The aim is to find the shear strain between [110] and [001] at which the mean nearest-neighbour distance of GaSb (zinc blende) reaches 2.6424 Å, within 0.0006 Å. Calculations with AM05 in VASP are used. Only the settings 0, +0.75, +1.5 and +2.25 % are accessible to the calculations.

We start at 0 % and obtain 2.6535 Å. With the value of the first run too high at the extreme setting, the search can proceed in one direction only. It continues with +0.75 %, giving 2.6498 Å. A straight line through the two latest results meets the target near +2.25 %, so +2.25 % is run next. It gives 2.6421 Å. This satisfies the target within tolerance, and the search ends.